This search looks for the strain along [001] under uniaxial stress that gives TiCrN2 (P4/mmm) a density of 5.909 g/cm³, with a tolerance of 0.006 g/cm³. All runs use MACE-MPA-0 in MACE. The available settings are limited to 0, +1.2, +2.4 and +3.6 %.

The run at 0 % comes first and gives 6.020 g/cm³. It is known that stretching a crystal usually lowers its density. The value so far being too high, +2.4 % was chosen next and gave 5.948 g/cm³. A linear estimate from the last two results puts the target near +3.7 %. The closest setting is +3.6 %, which gives 5.908 g/cm³. The value is close enough to the target, so no further run is needed. The search took three runs.